For TiSiO4 (P2), the share of Ti replaced by Zr is sought at which the band gap equals 4.45 eV to within 0.05 eV. The calculations use r2SCAN in VASP 6.6.1. Before these calculations, the structures were relaxed with PBE, which is not the method used here. Runs can be carried out at the following settings only: 0, 33.3, 66.7 and 100 %.

The initial run at 0 % gives a value of 4.35 eV.

Since the first run was made at an extreme setting and returned a value that was too low, the search can continue in one direction only. The next run used 33.3 % and gave 4.48 eV. This value meets the tolerance, and no further runs are needed.